**Finding the biaxial strain in the (111) plane at which Li2Se (antifluorite) reaches a target volume per atom**

Which biaxial strain in the (111) plane gives Li2Se (antifluorite) a volume per atom of 18.3 Å³, within 0.1 Å³? Runs with MS2 in GPAW are carried out until this is settled. The setup permits calculations at -2, -1, 0, +1 and +2 %, and no other values can be chosen.

Starting at 0 %, the value comes out as 17.7 Å³.
The value obtained so far is too low. Since stretching a crystal usually gives it more volume, the next run uses +2 %, which gives 18.3 Å³.
This result lies within the tolerance of the target, and the search ends here.